# Selecting among crystals that contain barium by shear modulus

The search covers 8 crystals that contain barium for a shear modulus of 92.48 GPa ± 3.00 GPa. Each candidate is calculated separately with PBEsol in VASP. For each candidate, the formation energy is available from earlier calculations. The values are as follows.

```
candidate           formation energy (eV/atom)
BaCuSF (P4/nmm)                          −2.11
BaMgS2 (R-3m)                            −1.66
K2BaGeO4 (I-4)                           −2.04
BaZr2PbO6 (P4/mmm)                       −2.97
Ba3CdO4 (Pm-3m)                          −2.14
KBa3 (Fm-3m)                              0.13
BaCaZr2O6 (Pmm2)                         −3.34
Ba2ZrTaO6 (Fm-3m)                        −3.20
```

For crystals that contain barium, earlier results link a higher formation energy to a lower shear modulus in most cases. This trend guides which candidate comes next. Starting with Ba3CdO4, the calculated shear modulus is 36.76 GPa. Ba2ZrTaO6 follows, chosen for its lower formation energy of −3.20 eV/atom. Result: 93.21 GPa. The target is met within the tolerance, and this crystal ends the search.